The goal is a crystal with a formation energy of -3.118 eV/atom, within 0.100 eV/atom, from among 16 crystals that contain tantalum. Each candidate is computed separately using PBE in VASP.

The mean nearest-neighbour distance of each candidate is known from earlier calculations and is listed below.

```
candidate               mean nearest-neighbour distance (Å)
TaNbCo6 (P4/mmm)                                     2.5666
TaWN2 (Imm2)                                         2.2065
BaTaInSi2 (Cmmm)                                     2.7618
Sc2TaNbO8 (Pmma)                                     2.0103
TiTaC2 (P6_3mc)                                      2.1017
BaSrHfTaO6 (F-43m)                                   2.2180
Ta4Co2WMo (P4/mmm)                                   2.7372
TaPtGe (P4/nmm)                                      2.6385
TiTa3 (Cmmm)                                         2.8517
TaNbAs3P (Cm)                                        2.5883
KLiTa2Al2Bi2O12 (I4mm)                               2.0402
TaB (rock salt)                                      2.2998
HfTa6SiC4 (P-6m2)                                    2.3205
TaAgS3 (R3c)                                         2.3637
TiTa3NbC5 (R3m)                                      2.2206
YTaPb2O6 (Amm2)                                      2.0678
```

Earlier results for crystals that contain tantalum show that those with a larger mean nearest-neighbour distance mostly have a higher formation energy. This guides the choice.

1. The search starts with TaWN2, which gives -0.637 eV/atom.
2. To bring the value down, a candidate with a smaller mean nearest-neighbour distance is taken: Sc2TaNbO8, at 2.0103 Å. The result is -3.107 eV/atom.

This is the crystal sought. The search ends after two runs.